This section determines the pressure at which the lattice parameter a of Mg3Ag2P2S (P4/mmm) reaches 3.695 Å, within 0.009 Å. The question is answered by calculations with r2SCAN in VASP 6.6.1. Only the settings 0, 4, 8, 12 and 16 GPa are accessible to calculation.

At 0 GPa, the first run produces a value of 3.883 Å. The result so far is too high. The relation that pressure usually shortens the lattice parameters determines the side on which the search continues, and the calculation at 4 GPa yields 3.823 Å. A linear estimate based on the last two results places the target near 12.5 GPa. The run is therefore made at 12 GPa, the closest available setting, and yields 3.730 Å. A straight line fitted to the last two values meets the target at approximately 15.0 GPa. The run at 16 GPa, the setting closest to this estimate, returns 3.694 Å. The target is thereby reached within the tolerance, and the search closes after four runs.